Using PBEsol in Quantum ESPRESSO, we search for the share of Ca replaced by Sr that gives Ca (fcc) a volume per atom of 51.90 Å³, within 0.60 Å³. At settings other than 0, 25, 50, 75 and 100 %, no runs could be done.

We start at 0 %, which gives 40.58 Å³.
With the first run at the limit of the range and its value too low, only the settings on the far side were left to try. 25 % came next and gave 43.22 Å³.
The direction was right, but the step was too small. A run further on, at 75 %, gives 48.91 Å³.
This moved toward the target without reaching it, so we go further to 100 %, which gives 51.83 Å³.
The difference from the target is within the tolerance, and the search was complete after four runs.